For SiGe (zinc blende), the aim is a band gap of 1.05 eV, within 0.01 eV, by adjusting the strain along [110] under uniaxial stress. Each run is calculated with TASK in GPAW. The calculations start from structures relaxed earlier with HSE06. Calculations are available only at 0, +0.75, +1.5 and +2.25 %.

Starting at 0 %, the result is 1.12 eV.

The value from the first run, made at an extreme setting, exceeds the target. With the search thus confined to one side, +0.75 % follows and gives 1.05 eV. This falls within the tolerance, which concludes the search.